Among 8 crystals that contain cadmium, I searched for the one whose maximum zone-centre phonon frequency without LO shift is 223.9 cm⁻¹, with a tolerance of 10.0 cm⁻¹. I calculated the maximum zone-centre phonon frequency without LO shift for each candidate in turn using rVV10 in the unnamed code. For each candidate, the mean nearest-neighbour distance is known from earlier calculations, as shown in the following table.

```json
[
  {"candidate": "CdZnS2 (P-6m2)", "mean nearest-neighbour distance (Å)": 2.401},
  {"candidate": "Cd4Te2SeS (Pmm2)", "mean nearest-neighbour distance (Å)": 2.760},
  {"candidate": "CdCl2 (R-3m)", "mean nearest-neighbour distance (Å)": 2.678},
  {"candidate": "CdHgS2 (P-6m2)", "mean nearest-neighbour distance (Å)": 2.509},
  {"candidate": "CdSnS2 (P4/mmm)", "mean nearest-neighbour distance (Å)": 2.853},
  {"candidate": "CdSnO2 (P4mm)", "mean nearest-neighbour distance (Å)": 2.245},
  {"candidate": "La2MnCdO6 (R-3)", "mean nearest-neighbour distance (Å)": 2.057},
  {"candidate": "Cd3SnTe2Se2 (Pm)", "mean nearest-neighbour distance (Å)": 2.918}
]
```

Among crystals that contain cadmium, a larger mean nearest-neighbour distance mostly goes with a lower maximum zone-centre phonon frequency without LO shift, according to earlier results. This helped me decide which candidate to try.

The first candidate I calculated was La2MnCdO6, and its maximum zone-centre phonon frequency without LO shift came out as 635.3 cm⁻¹. Since the result was above the target, I moved to a larger mean nearest-neighbour distance and tried CdSnS2 (2.853 Å), which gave 178.8 cm⁻¹. Using the last two results for a linear estimate, I expected the target at a mean nearest-neighbour distance of about 2.774 Å. Among the remaining crystals, Cd4Te2SeS with 2.760 Å was the nearest, and its result was 216.5 cm⁻¹. That meets the target of 223.9 cm⁻¹ within the tolerance, so this is the crystal I wanted, found after three runs.